The target is a volume per atom of 17.7 Å³, with a tolerance of 0.3 Å³. There are 11 crystals that contain molybdenum to choose from. Each volume per atom comes from a rev-vdW-DF2 calculation in Quantum ESPRESSO.

The mean atomic masses of all candidates are known in advance. They are shown below.

```
candidate           mean atomic mass (u)
TiWMo2Te8 (Pmm2)                     120
WMoO6 (Amm2)                          47
PtMoSe4 (P2/m)                       101
ReMoTe4 (Cm)                         132
Nb2Mo2Se7S (P3m1)                     80
TiMo3Se8 (P-6m2)                      81
ReMo3S8 (Pmm2)                        61
WMoTe4 (Pmmn)                        132
WMo2Se2S4 (P3m1)                      74
PtMoTe2Se2 (P-6m2)                   117
WMoSe6 (Amm2)                         94
```

Among crystals that contain molybdenum, a higher mean atomic mass usually goes with a larger volume per atom. The search uses this to pick the next candidate.

Candidate one is TiWMo2Te8. Its calculated volume per atom is 25.8 Å³. This lies above the target. Next is ReMo3S8, whose mean atomic mass is lower, at 61 u. Its result is 17.8 Å³. This crystal reaches 17.7 Å³ within the tolerance. The search stops here.